Which strain along [001] under uniaxial stress brings Al2Cu (I4/mcm) to the desired volume per atom

At which strain along [001] under uniaxial stress does the volume per atom of Al2Cu (I4/mcm) reach 14.555 Å³, within 0.010 Å³? To answer this I ran calculations with PET-MAD-S 1.6 in UPET 0.3.1. Please keep in mind that the runs are restricted to -1.2, 0, +1.2 and +2.4 %.

A first run at 0 % gave a value of 14.485 Å³. It is known that stretching a crystal usually gives it more volume. As the value was too low, the next run used +1.2 %, and the result was 14.560 Å³. As this is within the tolerance, no further runs were needed. The search took two runs in total.